Determination of the strain along [100] under uniaxial stress at which Zr2Ag (I4/mmm) attains a specified volume per atom

The strain along [100] under uniaxial stress at which the volume per atom of Zr2Ag (I4/mmm) reaches 21.278 Å³, within 0.004 Å³, is sought. It is determined by calculations with MEAM in LAMMPS. Runs are limited to the following settings: -1, 0, +1 and +2 %.

The initial run is carried out at 0 % and gives 21.232 Å³.

A value that is too low has been obtained up to this point. Given that stretching a crystal usually gives it more volume, the next run is made at +2 %. The result is 21.275 Å³. With this result inside the tolerance, the search is complete after two runs.